**Searching films with (0001) faces for a target ionisation energy**

For 8 films with (0001) faces, an ionisation energy of 6.9 eV is sought, within 0.1 eV. One candidate at a time is calculated, using PW91 in GPAW 26.7.0. The crystal structures were relaxed beforehand with PBE. This is a different method. Earlier calculations give the following values of band gap for the candidates.

| candidate | crystal structure | film | band gap (eV) |
|---|---|---|---|
| Y2O3(0001) | R-3c | 10.1 Å | 2.20 |
| Si15Sb2N18(0001) | – | 7 Å, Sb at the surface | 1.47 |
| SiO2(0001) | P3_121 | 5.5 Å | 3.62 |
| Al2O3(0001) | R-3c | 6.6 Å | 4.89 |
| Si3N4(0001) | – | 7 Å, N at the surface | 1.87 |
| Ga2O3(0001) | R-3c | 6.8 Å | 2.90 |
| Si15As2N18(0001) | – | 7 Å, As at the surface | 1.15 |
| Si15P2N18(0001) | – | 7 Å, P at the surface | 1.47 |

Earlier results for films with (0001) faces show that those with a larger band gap mostly have a higher ionisation energy. This is used to guide the choice.

For Si15As2N18(0001), taken first, an ionisation energy of 5.4 eV is found. This is too low. So a crystal with a larger band gap is taken next: Y2O3(0001), with 2.20 eV. It gives 3.6 eV. The result for Y2O3(0001) moved away from the target. This goes against the rule of thumb. So the band gap is not all that counts. The search is continued. Under target, so larger band gap next. Candidate Al2O3(0001), band gap 4.89 eV. Result: 6.9 eV. This crystal meets the requirement. The search is finished after three runs.